This entry searches for the strain along [11-20] under uniaxial stress at which the phonon-limited hole mobility at 300 K across the stress of AlN (wurtzite) is 92.88 cm²/(V s), allowing 0.20 cm²/(V s). PBEsol calculations in Quantum ESPRESSO 7.5 supply the values. Mobilities combine HSE06 bands (VASP) with GGA electron–phonon couplings (Quantum ESPRESSO). Runs are possible only at the following settings: -0.75, 0, +0.75 and +1.5 %.

The run at +1.5 % comes out at 93.30 cm²/(V s).

The value from the first run, taken at an end of the range, was too high. The settings left to try all lie on the same side of it. Of these, 0 % is next, with a result of 90.40 cm²/(V s).

With the target between the runs at 0 % and +1.5 %, the next one is at +0.75 %, giving 92.34 cm²/(V s).

The available settings do not allow a result within the tolerance of the target. The two neighbours +0.75 % and +1.5 % bracket the target of 92.88 cm²/(V s), but both miss it. The better of them is +1.5 %, with 93.30 cm²/(V s). Drawing a straight line between their results, the target is reached at about +1.17 %.